The question is which of 15 crystals of space group P4/mmm reaches a bulk modulus of 64.4 GPa, to within 9.0 GPa. Each candidate is calculated in turn using PBEsol in VASP.

Values of mean nearest-neighbour distance from earlier calculations are collected for all candidates in the following table.

| candidate | mean nearest-neighbour distance (Å) |
|---|---|
| NiAgIr2 | 2.65 |
| BaCaTi2O6 | 2.10 |
| Hf2AlCu | 2.82 |
| BaPbBi2 | 3.56 |
| GaSnTe2 | 3.03 |
| TiGa | 2.77 |
| SrCaTi2O6 | 2.09 |
| TlCd | 3.27 |
| In2Pd | 2.81 |
| TiTaSi2 | 2.53 |
| Al3InN4 | 2.00 |
| CaYSbS | 2.95 |
| K4NiPtH4 | 2.07 |
| Ti4CN3 | 2.10 |
| AlCuRh2 | 2.55 |

The choice was guided by earlier results for crystals of space group P4/mmm, among which those with a larger mean nearest-neighbour distance mostly have a lower bulk modulus. The first calculation, for AlCuRh2, gives 217.0 GPa. The result is above the target, so we choose a crystal with a larger mean nearest-neighbour distance, namely TlCd (3.27 Å). It gives 39.9 GPa. A straight line through the last two results puts the target at a mean nearest-neighbour distance of about 3.17 Å. Of the remaining candidates, GaSnTe2 comes nearest (3.03 Å), and it gives 48.7 GPa. A linear estimate from the last two results points to a mean nearest-neighbour distance of about 2.60 Å. The closest remaining candidate is NiAgIr2, with 2.65 Å, which gives 260.6 GPa. From a straight line through the last two results, the target should lie at a mean nearest-neighbour distance of about 3.00 Å. CaYSbS, at 2.95 Å, is the nearest of those left and gives 60.2 GPa. The result matches the target of 64.4 GPa within the tolerance, so this crystal is the one sought.